**Setting the shear modulus of ZnSe (wurtzite) by adjusting the share of Zn replaced by Mg**

This search targets a shear modulus of 29 GPa (within 1 GPa) for ZnSe (wurtzite) by varying the share of Zn replaced by Mg. All runs use PET-OMAD-S in UPET. Calculations were feasible at 0, 25, 50, 75 and 100 % and at no other setting.

I start at 25 % and obtain 22 GPa.

The value so far falls short of the target. To find the right direction, I make a second run at 75 % and find 15 GPa.

I reverse direction and go to 0 %, because the last step went the wrong way. It gives 29 GPa.

This matches the target of 29 GPa within the tolerance, so I stopped the search after three runs.